The aim was to find the biaxial strain in the (0001) plane at which the mean nearest-neighbour distance of CdSnO3 (R-3) reached 2.1011 Å, within 0.0009 Å. Each run was a MACE-MPA-0 calculation in MACE. No runs were possible at settings other than -1.5, -1, -0.5 and 0 %.

At 0 %, the first result was 2.1129 Å.

The value so far was too high. Since stretching a crystal usually moves its atoms apart, the next run used −1 %, which gave 2.1039 Å.

A straight line through the last two runs reached the target at about −1.31 %. The nearest available setting was −1.5 %, which gave 2.0995 Å.

Between the adjacent settings −1.5 % and −1 %, the result passed through 2.1011 Å without either value landing within the tolerance. The recorded best was −1.5 %, with 2.0995 Å. On a straight line between the two results, the target would be reached at about −1.32 %.